A worked search: the band gap of crystals that contain magnesium

In this example we had 10 crystals that contain magnesium and wanted to find one with a band gap of 1.80 eV, within 0.20 eV. We calculated the band gap with RPBE in GPAW 26.7.0, one candidate at a time. All structures had been relaxed with PBEsol before we ran the calculations described here.

To guide the search, we used the mean atomic mass, which was already known for all candidates. The table below gives it.

| candidate | mean atomic mass (u) |
|---|---|
| MgZnO2 (P3m1) | 30.42 |
| Mg2TiGeO6 (R3) | 26.51 |
| Mg3Hg3Se2S4 (Cm) | 80.07 |
| MgCO3 (R-3c) | 16.86 |
| MgZnSe2 (R3m) | 61.91 |
| MgZnSiGeO6 (R3) | 28.64 |
| MgZnGe2O6 (R3) | 33.09 |
| MgMoH2O5 (P-1) | 22.47 |
| Mg6SnAs (Amm2) | 42.43 |
| MgSi (P-1) | 26.20 |

We used a trend seen in earlier results for crystals that contain magnesium: those with a higher mean atomic mass mostly had a smaller band gap. This guided which candidate we picked.

The first candidate was MgCO3, and its band gap came out as 5.18 eV.

Too high. We moved to a crystal with a higher mean atomic mass and chose MgZnSe2, at 61.91 u. Its result was 1.85 eV.

This was the crystal we had been looking for, so the search stopped here.